## Finding the share of S replaced by Se that gives PtSnS4 (single layer) a target lattice parameter a

This workflow looks for the share of S replaced by Se that brings the lattice parameter a of PtSnS4 (single layer) to 3.6883 Å, with a tolerance of 0.0080 Å. The calculations use PET-OMAD-S in UPET. Runs are available only at the following settings: 0, 37.5, 62.5, 75 and 100 %.

Starting at 75 %, the calculation returns 3.7061 Å. The result lies above the target. With only one run, the direction is not yet known, so the next run is placed at 100 %. It gives 3.7532 Å.

The last two results define a straight line that reaches the target at about 66 %. Since the closest setting available is 62.5 %, the next run uses it and gives 3.6837 Å. This value matches 3.6883 Å within the tolerance, which ends the search.